Target mean nearest-neighbour distance of Ba2ZrTiO6 (P4/mmm) and the corresponding biaxial strain in the (100) plane

Calculations with PET-MAD-S 1.6 in UPET were used to find the biaxial strain in the (100) plane at which Ba2ZrTiO6 (P4/mmm) attains a mean nearest-neighbour distance of 2.1848 Å, within 0.0007 Å. Runs are restricted to the settings -0.5, 0, +0.5 and +1 %.

At 0 %, the first calculation yielded 2.1790 Å.

The result up to this point was too low. This, together with the fact that stretching a crystal usually moves its atoms apart, led to +0.5 % being calculated next, and 2.1821 Å was obtained.

According to a straight line through the two latest results, the target lies at about +0.94 %. At +1 %, the nearest possible setting, 2.1852 Å was obtained.

This result is within the tolerance, so the search was concluded.